Finding the pressure that gives MgGa6Ir6 (P6/mmm) a desired volume per atom

For MgGa6Ir6 (P6/mmm), the pressure is sought at which its volume per atom comes to 15.52 Å³, within 0.06 Å³, by means of MACE-MPA-0 calculations performed with MACE 0.3.16. Calculations are available only at 0, 4, 8 and 16 GPa, so the answer can be given only in terms of these settings.

At 16 GPa, the initial run produces 15.00 Å³.

It is established that pressure lowers the volume per atom. As the value found up to this point is too low, the search continued at 4 GPa, where the calculation gave 15.79 Å³.

A straight line through the last two runs reaches the target at about 8.1 GPa. The nearest available setting is 8 GPa, which gives 15.50 Å³.

This lies within the tolerance of the target, and the search therefore ends here.